Selection by density of states near the Fermi level from crystals that contain cobalt

This section searches 8 crystals that contain cobalt for a density of states near the Fermi level of 0.677 states/eV per atom ± 0.010 states/eV per atom. Calculations use RPBE in the unnamed plane-wave code, one candidate at a time. The candidates and their known mean atomic mass:

\begin{tabular}{lrr}
\hline
candidate & structure & mean atomic mass (u) \\
\hline
Ti3Co3SiGe2 & P-6 & 54.86 \\
CoMo & R-3m & 77.44 \\
CoCuSbP & P3m1 & 68.80 \\
CoMo & P4/mmm & 77.44 \\
Hf3Co3SiGe2 & P-6 & 98.40 \\
Ba2CoMoO6 & Fm-3m & 52.55 \\
CoTe & NiAs type & 93.27 \\
Zr3Co3SiGe2 & P-6 & 69.31 \\
\hline
\end{tabular}

Among crystals that contain cobalt, a higher mean atomic mass has mostly gone with a higher density of states near the Fermi level in earlier results, and the search uses this.

1. The first candidate is CoCuSbP. Its density of states near the Fermi level is 0.548 states/eV per atom.
2. This is too low, so a crystal with a higher mean atomic mass is next: CoMo (R-3m), with 77.44 u. It gives 1.294 states/eV per atom.
3. Linear estimate from the last two results: mean atomic mass ≈ 70.29 u. Nearest remaining candidate: Zr3Co3SiGe2 (69.31 u), result 0.677 states/eV per atom.

With 0.677 states/eV per atom, Zr3Co3SiGe2 meets the target of 0.677 states/eV per atom after three runs.